Using the unnamed code with PBE, runs at several settings were made to find the biaxial strain in the plane normal to [001] at which the band gap of GaN (wurtzite) is 1.34 eV, within 0.02 eV. Only the settings 0, +1.2, +1.8, +2.4 and +3 % were available for the runs.

The search begins at +1.2 %, where the result is 1.58 eV.

Since the value is too high and a single run cannot tell which direction to move in, a second run at 0 % was needed, and it gives 1.71 eV.

Drawing a straight line through the last two results, the target would be reached at about +3.42 %. The closest setting available is +3 %, and it gives 1.34 eV.

That is within the tolerance, so this run concluded the search.